At which biaxial strain in its plane does the electron affinity of ZnO (single layer) come to 3.07 eV, within 0.02 eV? We determine this with HSE06@PBE in GPAW 26.7.0. For the structures, we rely on a prior relaxation with PBEsol. Only the settings 0, +0.75, +1.5 and +3 % are open to calculation.

We start at +3 % and obtain 3.54 eV. A first result above the target at the outermost setting leaves only one direction open. The search therefore turns to +1.5 % and finds 3.31 eV. The last two runs, joined by a straight line, point to about −0.07 %. At 0 %, the nearest available setting, the result is 3.07 eV. The value falls within the tolerance, and the search concludes here.